## Strain along [001] under uniaxial stress as a control on the mean nearest-neighbour distance of Fe3NiPt (P4mm)

The task was to find the strain along [001] under uniaxial stress that brought the mean nearest-neighbour distance of Fe3NiPt (P4mm) to 2.5357 Å, within 0.0005 Å. Calculations were done with PET-OMat-S in UPET 0.3.1. Runs were possible only at 0, +0.8, +1.6 and +2.4 %.

At 0 %, the first result was 2.5309 Å.

The result so far was too low. It is known that stretching a crystal usually moves its atoms apart, so +0.8 % was chosen next and gave 2.5356 Å.

That result lay close enough to the target of 2.5357 Å, so no further runs were made.